Our task is to locate the biaxial strain in the (001) plane that brings the band gap of Ge7SnSe6S2 (Pm) to 0.412 eV, within 0.020 eV, by means of PBEsol calculations in GPAW. The geometries were not optimized anew: they had been relaxed beforehand with rev-vdW-DF2. Calculations are available only at the following settings: -1.6, -0.8, 0 and +0.8 %.

At 0 %, the initial run gives 0.561 eV.

This is too high. With a single run the direction is not yet known, so a second run is made at −0.8 %. It gives 0.407 eV.

This value is close enough to 0.412 eV, and the search is complete after two runs.